We looked for the pressure at which the mean nearest-neighbour distance of Nb2WC3 (P-3m1) comes to 2.1964 Å, allowing a tolerance of 0.0010 Å. Each run used PBE in VASP. Bear in mind that we can only look at 0, 2.5, 5, 7.5 and 10 GPa, since those are the settings for which runs can be done here.

A first calculation at 0 GPa yields 2.2123 Å.

The value so far is too high. Since pressure usually brings the atoms closer together, the next setting to try is 5 GPa, which gives 2.2015 Å.

A straight line through the last two runs reaches the target at about 7.4 GPa. The nearest available setting is 7.5 GPa, which gives 2.1964 Å.

That meets the target within the tolerance, which ends the search after three runs.